### On locating a prescribed substitution energy among lead-doped crystals

It is asked which of 14 lead-doped crystals has a substitution energy of 1.411 eV, within 0.100 eV. The substitution energy is calculated with PBE in VASP 6.6.1 for one candidate at a time. Values of the distance to the site's neighbours are available from earlier calculations for all candidates and are summarised in the following table.

```
candidate	crystal structure	defect	mean distance to neighbours (Å)
ScNiSb	half-Heusler	Pb-doped, cell of 24 atoms	2.7121
TiTaSi2C4	P3m1	Pb-doped, cell of 32 atoms	2.2379
Al3Ga2InN6	Cm	Pb-doped, cell of 24 atoms	2.2272
Li3PSe4	I-42m	Pb-doped, cell of 32 atoms	2.9301
Zr2Rh2BiSb	R3m	Pb-doped, cell of 24 atoms	2.8060
AlGa5As6	P3m1	Pb-doped, cell of 36 atoms	2.7622
Fe2BiSbO6	R3	Pb-doped, cell of 40 atoms	2.3405
InAuTeSe	R3m	Pb-doped, cell of 28 atoms	3.0669
GaInPt	half-Heusler	Pb-doped, cell of 24 atoms	2.8344
Sc2AlInN4	C2/m	Pb-doped, cell of 32 atoms	2.4133
GaIn3As4	R3m	Pb-doped, cell of 32 atoms	2.8126
ScAl2GaS6	R3	Pb-doped, cell of 30 atoms	2.9742
GaP	zinc blende	Pb-doped, cell of 32 atoms	2.6770
GaIn2As2P	P3m1	Pb-doped, cell of 24 atoms	2.7349
```

For lead-doped crystals, a larger distance to the site's neighbours has mostly been found to go with a lower substitution energy in earlier results, and the choice of the next candidate is guided accordingly. A value of 0.942 eV results for Pb-doped GaIn3As4, the first candidate. Since the value falls short of the target, a candidate with a smaller distance to the site's neighbours is chosen, namely Pb-doped GaIn2As2P (2.7349 Å). The calculation yields 1.125 eV. From a straight line through the two most recent results, a distance to the site's neighbours of about 2.6135 Å is expected to meet the target. The next candidate is Pb-doped GaP, whose distance to the site's neighbours of 2.6770 Å comes closest, and the result is 2.331 eV. A linear estimate from the last two results puts the target at a distance to the site's neighbours of about 2.7212 Å. The closest remaining candidate is Pb-doped ScNiSb (2.7121 Å), for which 1.505 eV is obtained. This crystal is therefore the one that was sought, and the search ends.